Which of the 11 crystals of space group R-3m that contain ruthenium has a basal-plane Drude plasma energy of 7.800 eV? A result within 0.100 eV is accepted, and the basal-plane Drude plasma energy is obtained for each candidate separately from PBEsol calculations in VASP. The volume per atom of each candidate is known from earlier calculations and is listed in the table below.

| candidate | volume per atom (Å³) |
|---|---|
| IrRu3 | 13.5 |
| Ru | 13.3 |
| RhRu | 13.4 |
| NiAgRu2 | 13.5 |
| CoRu3 | 12.7 |
| NiCuRu2 | 12.3 |
| CoNiRu2 | 12.0 |
| RuMo | 14.4 |
| CoNi2Ru | 11.3 |
| IrRu | 13.7 |
| RhRu3 | 13.4 |

Earlier results for crystals of space group R-3m that contain ruthenium show a tendency for a larger volume per atom to go with a higher basal-plane Drude plasma energy, and this tendency guides the search.

1. For RhRu, taken first, the basal-plane Drude plasma energy comes out as 9.582 eV.
2. This is too high, so a crystal with a smaller volume per atom is taken next: CoNiRu2, whose volume per atom is 12.0 Å³. It gives 7.829 eV.

This result is within the tolerance of the target, so the search among the crystals is complete.